For TaAg4 (I4/m), the share of Ag replaced by Pt is sought at which the volume per atom comes to 17.89 Å³, with a tolerance of 0.09 Å³. The runs are SevenNet-0 calculations performed in SevenNet 0.13.0. Calculations can be carried out only at 0, 50, 75 and 100 %.

The first run, at 50 %, gives 16.57 Å³. The value falls short of the target. Since one run does not indicate the direction of change, a second calculation is made at 75 %. It gives 16.27 Å³. The value moved away from the target. Reversing direction, the run at 0 % gives 17.89 Å³. This meets the target: at 0 % the value is 17.89 Å³, after three runs in total.